## Locating the pressure at which AlCuO2 (R-3m) attains a target elastic constant C33

Using UPET at the PET-OMAD-S level, we search for the pressure at which AlCuO2 (R-3m) attains an elastic constant C33 of 626.99 GPa, to within 4.00 GPa. The settings considered here are limited to 0, 2, 4, 6 and 8 GPa.

A first run is performed at 0 GPa and gives 570.76 GPa.

Because the first run, performed at the limiting setting, fell short of the target, the search is confined to one side, and 4 GPa is evaluated next, yielding 609.61 GPa.

A linear estimate based on the last two runs places the target near 5.8 GPa. The closest setting available is 6 GPa, which yields 629.27 GPa.

As this matches 626.99 GPa within the tolerance, the procedure is complete after three runs.